Matching a wanted minimum direct gap among crystals of three elements

My aim was a crystal with a minimum direct gap of 1.02 eV, within 0.10 eV, chosen from 14 crystals of three elements. I calculated each candidate's minimum direct gap in turn with PBE+D3(BJ) in VASP.

Before choosing, it helps to look at the formation energy of the candidates, which earlier calculations have already supplied. The table below gathers them.

```
candidate  structure  formation energy (eV/atom)
LiAlBr4         Cmmm                     -1.4069
AlBiO3          P4mm                     -2.1836
ScAlO3           R3m                     -2.9571
AgAsBr4         C2/m                     -0.5558
ScGaCl6           R3                     -1.7022
PbBi4Te7       P-3m1                     -0.2560
MgSn3O4         Amm2                     -1.5960
MgPbO2          Amm2                     -1.6391
ZnIn2S4          R3m                     -0.6583
Mo2SeS3          R3m                     -0.9195
AlGaTe2         P3m1                     -0.3013
HgPbI4          R-3m                     -0.7208
HfNCl           Pmmn                     -1.9570
HgIBr          P-4m2                     -0.5870
```

Earlier results for crystals of three elements show that those with a higher formation energy mostly have a smaller minimum direct gap, and I used this to guide my choice.

I began with MgPbO2 and got 1.24 eV. That is too high, so next comes a crystal with a higher formation energy: MgSn3O4, with -1.5960 eV/atom. It gives 2.02 eV. That step with MgSn3O4 took me further from the target, which shows that the formation energy is not everything. The search goes on. Since the value is too high, I chose HgPbI4, with a formation energy of -0.7208 eV/atom, which is higher. The result is 1.57 eV. The value is too high, so the next candidate has a higher formation energy: PbBi4Te7, at -0.2560 eV/atom, giving 0.34 eV. A straight line through the last two results puts the target at a formation energy of about -0.5130 eV/atom. Of the remaining candidates, AgAsBr4 comes nearest (-0.5558 eV/atom), and it gives 1.13 eV. The result is above the target, so I picked AlGaTe2, whose formation energy is higher at -0.3013 eV/atom. It gives 0.97 eV. With this, the search is over: this crystal is the one I was after.